**Band gap of LaHfNO2 (I2_12_12_1) as a function of strain along [010] under uniaxial stress**

Target for LaHfNO2 (I2_12_12_1): band gap of 2.976 eV, tolerance 0.010 eV. The setting varied is strain along [010] under uniaxial stress. Calculations use r2SCAN in VASP. We can compute at -2, -1, 0, +1 and +2 %, and at no setting in between.

At 0 % the result is 2.878 eV. Too low, and the direction is not yet known. Second run at -2 %: 2.725 eV. Straight-line estimate: +1.3 %. Next run at +1 %, the nearest available, returns 2.935 eV. Drawing a line through the last two results gives about +1.6 %. At +2 % the result is 2.975 eV. Close enough to the target of 2.976 eV. Search finished.